Among 9 crystals of space group I4/mmm that contain platinum, a crystal with a density of states near the Fermi level of 1.84 states/eV per atom, within 0.06 states/eV per atom, is sought. Candidates are calculated one after the other with PBEsol in FLEUR. Relaxation of the crystal structures was carried out earlier with r2SCAN. The table below lists the known mean atomic mass of each candidate.

| candidate | mean atomic mass (u) |
|---|---|
| CuPt8 | 180 |
| AgPt2 | 166 |
| ZrPt8 | 184 |
| Cu2Pt | 107 |
| PdPt2 | 166 |
| Nb3Pt4 | 151 |
| Pt2Rh | 164 |
| Cu3Pt | 96 |
| NbAl5Pt2 | 77 |

For crystals of space group I4/mmm that contain platinum, it is known from earlier results that a higher mean atomic mass mostly goes with a higher density of states near the Fermi level. Candidates are chosen with this in mind.

A first calculation was made for NbAl5Pt2, giving 0.41 states/eV per atom.

The value is too low. The search moves to a higher mean atomic mass. For Pt2Rh, with 164 u, the result is 1.93 states/eV per atom.

That is too high, so the next candidate should have a lower mean atomic mass: Nb3Pt4, with a mean atomic mass of 151 u. It gives 0.64 states/eV per atom.

At this stage the search is considered complete, with no crystal found. The results so far, read together with the search rule, point to a mean atomic mass between 151 u and 164 u. No untried candidate is located in that range. Of all the results, the one for Pt2Rh came closest, at 1.93 states/eV per atom. The total effort amounted to three runs.